## A target Debye temperature among crystals that contain selenium

We look for a Debye temperature of 216.1 K, within 5.0 K, among 12 crystals that contain selenium. The candidates are calculated one after the other with PET-OMAD-S, run in UPET.

Each candidate comes with a known mean atomic mass, as listed here.

```
candidate           mean atomic mass (u)
NaScSe2 (R-3m)                     56.47
Cd4Hg2Se5S (P3m1)                 106.48
Li2NbSbSe6 (R-3)                   70.24
Zn2Cd4Te4SeS (C2)                 100.15
ZrZnCu2Se4 (I-4)                   74.95
Au2Se (Pn-3m)                     157.64
In2Se3 (R-3c)                      93.31
NaTlSb2Se4 (C2/m)                  98.35
Zn8Te4Se3S (I-4m2)                 81.40
SnPbSeS (P3m1)                    109.24
Cd2HgSe3 (I-4m2)                  110.39
WPbSe4 (I4_1/a)                   117.82
```

Among crystals that contain selenium, a higher mean atomic mass has mostly gone with a lower Debye temperature in earlier results. This helps us decide which candidate to try.

First in line is WPbSe4. The calculated Debye temperature is 129.9 K. We are below the target, so the next crystal should have a lower mean atomic mass. ZrZnCu2Se4 fits, with 74.95 u, and gives 196.2 K. Following the straight line through the last two results leads to a mean atomic mass near 62.08 u. The best match left is NaScSe2, at 56.47 u. Its value is 300.8 K. The last two results define a straight line. It reaches the target at a mean atomic mass of roughly 71.43 u, so we take Li2NbSbSe6, with 70.24 u. The result is 218.7 K. This crystal meets the target of 216.1 K. The search took four runs.